Among 10 crystals with the cubic perovskite structure, a minimum direct gap of 2.7 eV (tolerance 0.1 eV) is sought. Each candidate is calculated in turn with LDA (VWN) using FLEUR. The structures used here come from an earlier relaxation with r2SCAN. The following table gives the known mean atomic mass of every candidate.

```
candidate  mean atomic mass (u)
CsPbBr3                  115.96
YAlO3                     32.78
KTaO3                     53.61
CsPbI3                   144.16
TaAgO3                    67.36
CsSnBr3                   98.27
CsPbCl3                   89.29
CsGeI3                   117.25
CsCdBr3                   97.01
KSnI3                    107.70
```

For crystals with the cubic perovskite structure, previous results link a higher mean atomic mass to a smaller minimum direct gap in most cases, which informs the next choice.

For CsSnBr3, the first candidate, the minimum direct gap comes out as 0.4 eV. To bring the value up, YAlO3 is taken next, with a lower mean atomic mass of 32.78 u. It gives 3.4 eV. A linear estimate from the last two results gives a mean atomic mass of about 48.06 u. The closest remaining candidate is KTaO3 (53.61 u), which yields 2.7 eV. This is the crystal sought, and the search ends.